Here we search for the pressure that gives LaScAl2O6 (Imm2) a volume per atom of 10.09 Å³, within 0.01 Å³, using PBEsol in SIESTA. The choice is limited to 0, 1.5, 3 and 4.5 GPa, the only settings at which runs can be made.

The search begins at 0 GPa, which gives 10.24 Å³.

The current value is too high. Since pressure lowers the volume per atom, we choose 3 GPa, and the result is 10.09 Å³.

This meets the target within the tolerance, and the search ends.